Among 9 films that contain nickel, we look for one with a maximum atomic spin moment of 2.734 μB, within 0.080 μB. The maximum atomic spin moment is calculated with vdW-DF in SIESTA for one candidate after another. Before these calculations, the structures were relaxed with a different method, PBEsol.

For each candidate, the table lists the density of states near the Fermi level from earlier calculations.

```
candidate      crystal structure                     film  DOS within 0.2 eV of the Fermi level (states/eV per atom)
MnNi3(311)            Cu3Au type                    4.2 Å                                                        1.2
CoNiB(110)                  Fmmm                    7.1 Å                                                        1.0
CoNi2(0001)            CdI2 type                   18.0 Å                                                        1.2
Al2FeNi3(110)                  –  12 Å, Fe at the surface                                                        0.7
Ni2Pd(001)                  C2/c                    6.3 Å                                                        1.8
CoNi6(100)                  C2/m                    5.0 Å                                                        1.5
AlFeNi2(110)                   –   8 Å, Fe at the surface                                                        0.9
FeNi(110)                 P4/mmm                   10.5 Å                                                        0.9
Fe3Ni(111)            Cu3Au type                    8.0 Å                                                        1.1
```

Earlier results for films that contain nickel show that those with a higher density of states near the Fermi level mostly have a smaller maximum atomic spin moment. We use this to guide the choice.

Our first candidate, AlFeNi2(110), has a maximum atomic spin moment of 2.977 μB. The result is above the target. We therefore try Fe3Ni(111), with a higher density of states near the Fermi level of 1.1 states/eV per atom, and obtain 2.713 μB. This is the crystal we were looking for, and the search ends here after two runs.